### Density of LaZn2PC (P4mm) as a function of share of P replaced by As

The target is a density of 5.85 g/cm³ ± 0.03 g/cm³ for LaZn2PC (P4mm). The required share of P replaced by As is found from PBE runs in Quantum ESPRESSO. The accessible settings are restricted to 0, 25, 50, 75 and 100 %.

At 0 %, the result is 5.59 g/cm³.

The opening run at an extreme setting came out too low, which leaves settings on one side only. At 50 %, the value is 5.86 g/cm³. With this result within tolerance, the search for 5.85 g/cm³ ends.